## Screening crystals of space group P-3m1 by density: a guide for beginners

Here we search among 12 crystals of space group P-3m1 for a crystal with a density of 1.8 g/cm³, give or take 0.3 g/cm³. Each candidate is calculated separately with PET-OMat-S in UPET 0.3.1. Before calculating anything, we collect the known mean atomic mass of every candidate in a table.

```
candidate    mean atomic mass (u)
Ti3Nb3Al2C4                  43.7
Zr2InTe3                    113.3
HfTa                        179.7
Co2NiCu3                     61.2
VMoN2                        43.7
SrCaMg2H8                    15.4
Sc2GaH9                      14.1
FeNi5                        58.2
LiAg2                        74.2
Mg3P2                        27.0
MnFeSe2                      67.2
HfTi2N3                      52.7
```

Earlier work on crystals of space group P-3m1 shows a trend that helps here, since a higher mean atomic mass tends to come with a higher density. Following this trend, we can pick the next candidate more sensibly.

1. The first candidate is Ti3Nb3Al2C4, and the calculation gives a density of 5.5 g/cm³.
2. To bring the value down toward the target, we pick a crystal with a lower mean atomic mass, namely Sc2GaH9 with 14.1 u. It yields 1.8 g/cm³.

This crystal therefore meets the target of 1.8 g/cm³ within the tolerance, and the search stops after two runs.